**Screening crystals of three elements for a target minimum direct gap**

We have 13 crystals of three elements. We want one with a minimum direct gap of 4.00 eV, give or take 0.10 eV. Each candidate is calculated in turn, using SCAN in GPAW. The table below lists the mean nearest-neighbour distance for each candidate. These values come from earlier calculations.

| candidate | structure | mean nearest-neighbour distance (Å) |
|---|---|---|
| AlCuO2 | P6_3/mmc | 1.88 |
| BeGeP2 | I-42d | 2.21 |
| Cs2PtC2 | P-3m1 | 2.22 |
| KNbO3 | R3m | 2.05 |
| TiNiGe | half-Heusler | 2.42 |
| GaAl3N4 | P-43m | 1.90 |
| KNO3 | R3m | 1.55 |
| GaAlN2 | P3m1 | 1.91 |
| Sc2InN3 | P-3m1 | 2.26 |
| Na3InF6 | Fm-3m | 2.24 |
| Ba4GeBr4 | P-43m | 3.24 |
| Au2GeS3 | Cc | 2.26 |
| CsGeBr3 | cubic perovskite | 3.00 |

We can use a trend seen in crystals of three elements. Those with a larger mean nearest-neighbour distance mostly have a smaller minimum direct gap.

The first candidate is CsGeBr3. Its minimum direct gap comes out at 0.67 eV. To bring the value up, the next candidate has a smaller mean nearest-neighbour distance: KNbO3 (2.05 Å). The result is 4.01 eV. This crystal is the one we were looking for.